At which share of Sb replaced by Bi does the lattice parameter a of V3Sb2 (R-3m) reach 5.4204 Å, within 0.0080 Å? Calculations with LDA in CP2K 2026.2 answer this. Calculations are available only at 0, 25, 50, 75 and 100 %.

At 25 %, the first result is 5.4761 Å. Too high. One run gives no direction, so a second is made at 0 %: 5.4172 Å. The result is within the tolerance, so the search stops here, after two runs. Exactly 5.4204 Å lies at about 1.4 %, by interpolation between runs.